Goal: a formation energy of -3.469 eV/atom, within 0.100 eV/atom, among 15 crystals that contain titanium. Method: LDA in CP2K, applied to one candidate after another.

Earlier calculations give the mean nearest-neighbour distance of each candidate. The table lists these values.

| candidate | structure | mean nearest-neighbour distance (Å) |
|---|---|---|
| TiSe | NiAs type | 2.55 |
| TiZn2SnO6 | R3 | 1.94 |
| TiN | rock salt | 2.09 |
| Ti3P2N2 | P2_1/m | 2.01 |
| Ti3MoSi4 | Pmmm | 2.54 |
| CaLa2TiO6 | P2_1/c | 2.06 |
| Ti4AlGaC2 | P-6m2 | 2.26 |
| TiAl3 | I4/mmm | 2.66 |
| TiCo2Bi | Heusler | 2.63 |
| Zr2Ti2Si3Ge | Pm | 2.52 |
| Ti2As3P2Br3 | Cm | 2.36 |
| TiCoSb | half-Heusler | 2.50 |
| ZrTi2MoSi4 | Pm | 2.47 |
| TiO2 | I4_1/amd | 1.91 |
| ZrTiS4 | P-3m1 | 2.46 |

Earlier results on crystals that contain titanium help here. Where the mean nearest-neighbour distance is larger, the formation energy is mostly higher. The next candidate is chosen on this basis.

The search begins with Ti3MoSi4, which gives -0.482 eV/atom. The result is too high. TiO2 has a smaller mean nearest-neighbour distance, namely 1.91 Å. It comes out at -3.401 eV/atom. That crystal meets the target of -3.469 eV/atom. The search ends after two runs.